# Band gap of Ca3H2I4 (I4/mmm) versus pressure: search for a target value

We search for the pressure that brings the band gap of Ca3H2I4 (I4/mmm) to 4.189 eV, within 0.030 eV, using PBE0@PBE calculations in GPAW. Structural relaxation preceded these calculations and was done with r2SCAN. Runs can be made at 0, 1.5, 3 and 6 GPa and at no other settings.

A first run at 6 GPa gives 3.759 eV.

With the value of the first run too low at the extreme setting, the search can proceed in one direction only. It continues with 1.5 GPa, giving 4.255 eV.

The target lies between the results at 1.5 GPa and 6 GPa, so 3 GPa is tried next. It gives 4.101 eV.

With the target of 4.189 eV falling between the results for the neighbouring settings 1.5 GPa and 3 GPa, and neither within tolerance, the search ends without a match. The best available setting is 1.5 GPa, giving 4.255 eV. The target would be reached at about 2.1 GPa on a straight line between the two.